Screening crystals of space group P4/mmm for a target Debye temperature

Sought is the one among 14 crystals of space group P4/mmm whose Debye temperature equals 87.20 K within 10.00 K. Each candidate is calculated in turn with PET-OMAD-S using UPET.

The mean atomic mass, already known, is listed for each candidate below.

```
candidate  mean atomic mass (u)
La2PS                     85.21
MgZnSe2                   61.91
TiAlMo2                   66.69
LaAgPb5                  183.25
Al3Ag                     47.20
CaSnBi2                  144.19
MgZnAg6                   92.11
SrAg                      97.75
Al2Ir                     82.06
SrAgO2                    56.87
TaNbRh6                  111.41
Y2CuIr                   108.39
ZrMoCN                    53.30
Hg2Pt                    198.75
```

For crystals of space group P4/mmm, earlier results point to a trend: a higher mean atomic mass mostly comes with a lower Debye temperature. The choice of candidates follows it. The first candidate is Y2CuIr, with a Debye temperature of 259.22 K. For LaAgPb5, chosen for its higher mean atomic mass of 183.25 u after a result that was too high, the calculation gives 88.24 K. That is close enough to 87.20 K, so the search stops after two runs.